# Selection of crystals of space group P-43m by Young's modulus

The aim is to identify, among 12 crystals of space group P-43m, a crystal whose Young's modulus is 427 GPa within 10 GPa. Calculations with PET-OMat-S in UPET are performed on one candidate at a time.

For each candidate the volume per atom is known from prior calculations, as set out below.

| candidate | volume per atom (Å³) |
|---|---|
| Al3InP4 | 22.11 |
| Ge3C5 | 10.35 |
| Zr4Co4Bi3Sb | 19.83 |
| Mn4Fe7RhSi4 | 11.15 |
| AlIn3N4 | 14.54 |
| MgCd3Te4 | 35.87 |
| SrLiAl3P4 | 22.80 |
| Ca4GeBr4 | 36.25 |
| Lu3YNi4Sb4 | 20.65 |
| YSc3Pt4Bi4 | 23.84 |
| GaIn3Bi4 | 38.80 |
| NaAg3I4 | 38.46 |

Earlier results for crystals of space group P-43m show that those with a larger volume per atom mostly have a lower Young's modulus, and this tendency guides the choice of candidates. For GaIn3Bi4, the first candidate, the Young's modulus is found to be 34 GPa. Because this value is below the target, the next calculation concerns Ge3C5, whose volume per atom is smaller, at 10.35 Å³. It returns 426 GPa. Ge3C5 meets the target with a value of 426 GPa. The search required two runs.